For GaIn3Te4 (I-42m), the share of In replaced by Al is varied until the density equals 5.31 g/cm³ within 0.06 g/cm³. All runs use PBEsol in the unnamed code. The available settings are limited to 0, 33.3, 66.7 and 100 %.

The search begins at 66.7 %, which gives 5.67 g/cm³. This is too high. With one run, the direction is not yet known, so a second run is made at 0 %, giving 6.49 g/cm³.

A straight line through the last two runs reaches the target at about 96 %. The nearest available setting, 100 %, gives 5.29 g/cm³. With this, the target of 5.31 g/cm³ is matched within the tolerance. The search ends here.